Among 16 crystals that contain molybdenum, a crystal with a formation energy of -2.7318 eV/atom is sought, with a tolerance of 0.0900 eV/atom. Each candidate is calculated in turn, using PBEsol in VASP 6.6.1.

Earlier calculations provide the mean nearest-neighbour distance of the candidates. The following table summarises them.

| candidate | structure | mean nearest-neighbour distance (Å) |
|---|---|---|
| MoSeO4 | Cmmm | 1.983 |
| RuMoCN | P-6m2 | 2.132 |
| Cr3Mo | Fm-3m | 2.514 |
| PtWMo2 | P4/mmm | 2.768 |
| TiVMoN3 | Imm2 | 2.057 |
| HfTiNbMoO8 | P2 | 1.975 |
| NbCo2Mo | P4mm | 2.490 |
| W3Mo5N8 | Cm | 2.141 |
| AlMoGe | P3_212 | 2.613 |
| MgMoPb2O6 | I4/m | 2.071 |
| Ru6WMo | P-6m2 | 2.668 |
| Ti2WMoC4 | C2/m | 2.147 |
| BaMoSe4 | I4_1/a | 2.478 |
| ZrMoP2 | Imm2 | 2.492 |
| TiMo3 | Immm | 2.680 |
| Li2ZrMoO4 | P-6m2 | 2.065 |

Earlier results for crystals that contain molybdenum point to a relation between mean nearest-neighbour distance and formation energy. A larger mean nearest-neighbour distance mostly comes with a higher formation energy. The search is guided by this relation.

The first calculation is for Ru6WMo. It yields a formation energy of -0.0607 eV/atom. Since the result is too high, HfTiNbMoO8 is chosen next for its smaller mean nearest-neighbour distance of 1.975 Å. It yields -2.7765 eV/atom. This value is within the tolerance. The search thus ends after two runs with this crystal.